The task is to pick out, from 10 crystals of space group P4mm, one with a minimum direct gap of 1.488 eV within 0.050 eV. The candidates are calculated singly with PBEsol in GPAW.

Here is the formation energy of every candidate, as found in earlier calculations.

<table>
<tr><th>candidate</th><th>formation energy (eV/atom)</th></tr>
<tr><td>CaSn2PbO6</td><td>-1.82</td></tr>
<tr><td>SrCaTi2O6</td><td>-3.20</td></tr>
<tr><td>TiSnO3</td><td>-2.34</td></tr>
<tr><td>Ca2TiSnO6</td><td>-2.68</td></tr>
<tr><td>NaPb2BiO6</td><td>-1.03</td></tr>
<tr><td>Rb2Ca2SbAs</td><td>-0.82</td></tr>
<tr><td>LaLuCu2Te2O2</td><td>-1.83</td></tr>
<tr><td>Zn3Se2</td><td>-0.13</td></tr>
<tr><td>NaTi2BiO6</td><td>-2.47</td></tr>
<tr><td>Sr2H2BrCl</td><td>-1.58</td></tr>
</table>

In earlier results for crystals of space group P4mm, those with a higher formation energy have tended to show a smaller minimum direct gap, and we use that to choose the next candidate.

The first candidate is SrCaTi2O6, and it gives 2.424 eV.

The result is above the target, so the next pick has a higher formation energy. That is TiSnO3, with -2.34 eV/atom, and it gives 2.097 eV.

The straight line through the last two results reaches the target at a formation energy of about -0.74 eV/atom, so Rb2Ca2SbAs, with -0.82 eV/atom, is next. It comes out at 1.486 eV.

With that, we have found the crystal we wanted, and no further candidates need checking.